Task: find the strain along [100] under uniaxial stress that gives Nb6AsP5 (C2) a volume per atom of 16.52 Å³, within 0.01 Å³. The answer comes from PBE calculations done in VASP. Only 0, +1, +2 and +3 % are possible as settings for the runs.

The first setting is 0 %, and it gives 16.25 Å³. The current result is too low, and stretching a crystal usually gives it more volume. The search therefore continues with +2 %, which gives 16.41 Å³. Drawing a straight line through the last two results puts the target near +3.4 %. The next run is at +3 %, the nearest setting available, and gives 16.51 Å³. At +3 % the 16.52 Å³ target is reached, with 16.51 Å³. That took three runs.